To find a crystal with a formation energy of -2.22 eV/atom (tolerance 0.08 eV/atom) among 10 crystals that contain tin, we calculated candidates individually with r2SCAN in VASP. For each candidate, the table below lists the volume per atom from earlier calculations.

| candidate | structure | volume per atom (Å³) |
|---|---|---|
| ZrHfSn2O8 | Pm | 11.67 |
| YPdSn | half-Heusler | 24.14 |
| AuPd5Sn6 | P-3m1 | 20.59 |
| SnSiO4 | Cmmm | 9.86 |
| MgCdSn2O4 | Pm | 16.66 |
| SrMoSnO6 | P312 | 14.48 |
| Na2WSnO6 | R-3 | 11.70 |
| CoSnPb | Ima2 | 19.39 |
| Cu2SnS3 | Cc | 19.97 |
| Sn2SeO3 | R-3m | 17.11 |

For crystals that contain tin, earlier results indicate that the formation energy is mostly higher where the volume per atom is larger. This served as a guide in the search.

We began with Cu2SnS3, whose formation energy comes out as -0.43 eV/atom. Next, Na2WSnO6 was chosen for its smaller volume per atom of 11.70 Å³, since the previous value was too high. It yields -2.17 eV/atom. No other candidates were needed, because this crystal meets the target of -2.22 eV/atom within the tolerance.